We search 10 crystals that contain gadolinium for a mean nearest-neighbour distance of 2.34 Å, allowing 0.04 Å. One candidate at a time is calculated with SevenNet-0 in SevenNet.

Each candidate comes with its mean atomic mass, which is already known:

```
candidate	structure	mean atomic mass (u)
LiGd	CsCl type	82
NaGdTi2O6	I-42m	37
Gd2GaAu2As	P-6m2	142
GdY3Ti4O12	Pm	40
LaGdO3	P3m1	69
Gd2SO2	P-3m1	76
GdSiO	R-3m	67
Gd2SiGe	Amm2	104
Gd2AuBi4	P-4m2	192
GdY3Ga4O12	Pm	45
```

Among crystals that contain gadolinium, a higher mean atomic mass mostly goes with a larger mean nearest-neighbour distance, as earlier results show. The search uses this to pick candidates.

For the first candidate, Gd2AuBi4, the result is 3.08 Å. Above the target: the next choice is Gd2SiGe, with a lower mean atomic mass of 104 u, giving 2.80 Å. Too high, so we move to a lower mean atomic mass. For GdY3Ga4O12, with 45 u, the result is 2.06 Å. The linear estimate from the last two results places the target near a mean atomic mass of 67 u. The closest candidate left is GdSiO (67 u), which yields 2.33 Å. GdSiO meets the target with 2.33 Å.